**Setting the strain along [11-20] under uniaxial stress to reach a target volume per atom in AlN (wurtzite)**

The aim was a volume per atom of 10.617 Å³ for AlN (wurtzite), within 0.007 Å³, by varying the strain along [11-20] under uniaxial stress. Calculations used PBEsol in Quantum ESPRESSO 7.5. Only 0, +1, +2 and +3 % are available as settings for the runs.

A first calculation at 0 % yields 10.479 Å³. The current result is too low. Because stretching a crystal usually gives it more volume, the search moved to +1 %, which gave 10.529 Å³. A straight line through the last two runs reaches the target at about +2.8 %. The nearest available setting is +3 %, which gives 10.620 Å³. The search stops here, since the result matches 10.617 Å³ within the tolerance.